To locate the biaxial strain in the (111) plane that brings the mean nearest-neighbour distance of MnTe (rock salt) to 2.8047 Å (tolerance 0.0008 Å), we carried out a series of PBEsol calculations with VASP. Calculations are available only at the following settings: 0, +0.5, +1 and +1.5 %.

At 0 %, the calculation gives 2.7952 Å. Because stretching a crystal usually moves its atoms apart, a value that is too low indicates on which side the target lies. The next run was therefore made at +1 % and yielded 2.8050 Å. This lies within the tolerance of the target value, and the search therefore stops here.